You want to know what strain along [110] under uniaxial stress brings the volume per atom of GaCuS2 (I-42d) to 18.07 Å³, give or take 0.02 Å³. I find out with PBEsol in the unnamed code. The available runs cover -3, -2, -1 and 0 %, with nothing in between.

Starting at 0 %, I get a value of 18.27 Å³. The value so far is too high. Since stretching a crystal usually gives it more volume, I move to −1 %, which gives 18.19 Å³. The step helps but falls short, so −3 % is next. It gives 18.04 Å³. The results at −3 % and −1 % lie on either side of the target, so −2 % is next. It gives 18.12 Å³. Although 18.07 Å³ falls between the results for the neighbouring settings −3 % and −2 %, neither of them comes within the tolerance, so the search ends without a match. Of the two, −3 % comes closest with 18.04 Å³, and interpolating linearly between them puts the target near −2.6 %.